## Crystals that contain aluminium screened for a given minimum direct gap

Among 12 crystals that contain aluminium, we looked for a crystal with a minimum direct gap of 0.6 eV, within 0.1 eV. Each candidate was calculated separately with r2SCAN+D3(BJ) in GPAW 26.7.0. The geometries came from an earlier relaxation with PBEsol.

For all candidates, the mean atomic mass was available in advance, as listed in the following table.

| candidate | mean atomic mass (u) |
|---|---|
| Al2InSb3 (I-4m2) | 89 |
| GaAlSb2 (P3m1) | 85 |
| Al2SeS (Pmn2_1) | 41 |
| Al3As2N (I-4m2) | 41 |
| Al6SbAs3P2 (Cm) | 48 |
| InAlN2 (P3m1) | 42 |
| AlBiO3 (cubic perovskite) | 57 |
| AlGa7As5P3 (Cm) | 61 |
| Al2Ga2AsN3 (Fmm2) | 39 |
| Al4GaN5 (Imm2) | 25 |
| GaAlN2 (P-4m2) | 31 |
| AlN (wurtzite) | 20 |

For crystals that contain aluminium, earlier results had shown that the mean atomic mass and the minimum direct gap mostly moved in opposite directions, with a higher mean atomic mass giving a smaller minimum direct gap. We relied on this when choosing.

1. The first candidate was Al2SeS, whose minimum direct gap came out at 2.2 eV.
2. That was too high, so a crystal with a higher mean atomic mass came next: AlGa7As5P3, whose mean atomic mass was 61 u. It gave 1.5 eV.
3. The result was above the target, and we moved to a higher mean atomic mass with GaAlSb2 (85 u), which gave 0.6 eV.

This was the crystal in question, found after three runs.